Take 13 crystals that contain boron. We look for a maximum zone-centre phonon frequency without LO shift of 1146.2 cm⁻¹, with a tolerance of 20.0 cm⁻¹. We calculate one crystal after another with PET-OMat-S in UPET. First, the known values. Earlier calculations give each candidate's mean nearest-neighbour distance, as listed here.

```
candidate,structure,mean nearest-neighbour distance (Å)
Zr3VB4,Pm,2.12
BPC2,P222_1,1.71
AlGa2BN4,R3m,1.79
Sc3In4BN8,P3m1,2.03
BSbP2,P3m1,2.16
Y2GaBN4,Pm,1.82
Ta2Nb2WB5,R-3m,2.28
Ti6Sn2B,P-62m,2.56
CrFeBSb,Pmn2_1,2.18
ScAlB2N4,P3m1,1.70
Ga2InBSb4,P3m1,2.57
GaBSbAs,Pmm2,2.31
In2BAsP2,I-4m2,2.36
```

Earlier results give us a hint for crystals that contain boron. Those with a larger mean nearest-neighbour distance mostly have a lower maximum zone-centre phonon frequency without LO shift. We let this guide the choice.

The search begins with Ga2InBSb4. Its maximum zone-centre phonon frequency without LO shift is 494.0 cm⁻¹. We fell short. So we pick Y2GaBN4, which has a smaller mean nearest-neighbour distance of 1.82 Å. The result is 1193.8 cm⁻¹. Too high. We move to Sc3In4BN8, whose mean nearest-neighbour distance is larger at 2.03 Å. That gives 1140.5 cm⁻¹. This is close enough to 1146.2 cm⁻¹. So this crystal is the one we wanted.